Aim: find the biaxial strain in the (001) plane at which Mo4Te3Se2S3 (Pm) has an effective hole mass of 0.86 mₑ, within 0.02 mₑ. The runs use LDA in SIESTA. Before these calculations, all structures were relaxed with PBE+D3(BJ). Only 0, +1, +2 and +3 % are on offer as run settings.

A first calculation at 0 % comes out at 1.35 mₑ.

As the opening run used the end-most setting and the result was too high, the search can only go one way from here. +2 % gave 0.97 mₑ.

A straight line through the last two runs reaches the target at about +2.6 %. The nearest setting available is +3 %, which gives 0.87 mₑ.

This meets the target of 0.86 mₑ to within the tolerance, and the search ends.

All runs so far, in the order they were made:

| strain (%) | hole mass (mₑ) |
|---|---|
| 0 | 1.35 |
| 2 | 0.97 |
| 3 | 0.87 |